Solution: choosing the thickness of a film with (11-20) faces that gives Zn4Se3S (R3m) its wanted mean nearest-neighbour distance

For Zn4Se3S (R3m), find the thickness of a film with (11-20) faces at which the mean nearest-neighbour distance comes to 2.377 Å within 0.001 Å. Each run is a calculation with SevenNet-l3i5+D3(BJ) in SevenNet 0.13.0. At settings other than 3.9, 5.9, 7.9 and 9.8 Å, no runs are possible.

Run one is made at 3.9 Å and gives 2.350 Å. Result of the first run: too low, at an extreme setting. That leaves the settings on one side only. Next: 5.9 Å, which gives 2.366 Å. Since the last step helped but fell short, 9.8 Å comes next. It gives 2.377 Å. Here the result meets the target of 2.377 Å within the tolerance, and the search is finished.